The density of TiO2 (P4_2/mnm) depends on the share of Ti replaced by Hf. Runs with PBEsol in VASP are used to find where it comes to 5.92 g/cm³, within 0.30 g/cm³. Runs can only be done at 0, 25, 50, 75 and 100 %. Nothing in between is available.

We start at 50 % and obtain 7.08 g/cm³. This is too high, and a single run does not show which way to go. A second run at 0 % gives 4.27 g/cm³. A straight line through the two latest runs crosses the target at about 29 %. The run at 25 %, nearest to this, gives 5.74 g/cm³. That is close enough to the target of 5.92 g/cm³, so the search stops here after three runs.